The aim here is to find the strain along [0001] under uniaxial stress for which Mo2TeSe3 (P3m1) has a density of 7.54 g/cm³, within 0.01 g/cm³, using PBE+D3(BJ) calculations in GPAW. Runs are limited to -1.5, -0.75, 0, +0.75 and +1.5 %, and no intermediate settings are available.

We begin at 0 %, which gives 7.45 g/cm³. Physically, stretching a crystal usually lowers its density. As the value so far is too low, the next run was made with −1.5 %, which yields 7.54 g/cm³. The target value is thus reached within the tolerance, and the search ends at this point.